### Which share of C replaced by B gives the target lattice parameter c for MgCN2 (P6_3/mmc)

Using the unnamed code with r2SCAN, I looked for the share of C replaced by B at which the lattice parameter c of MgCN2 (P6_3/mmc) came to 9.5058 Å, allowing a deviation of 0.0080 Å. The set of settings open to calculation was 0, 5.56, 12.5 and 25 %, and nothing else.

At 5.56 %, the first result was 9.4548 Å. The result fell short of the target, and I did not yet know which way to go, so I ran 0 % next to find out. It gave 9.4213 Å. Drawing a straight line through the last two results put the target at roughly 14.0 %, so I ran the closest available setting, 12.5 %. It gave 9.5015 Å. That matched the target of 9.5058 Å within the tolerance, so I stopped.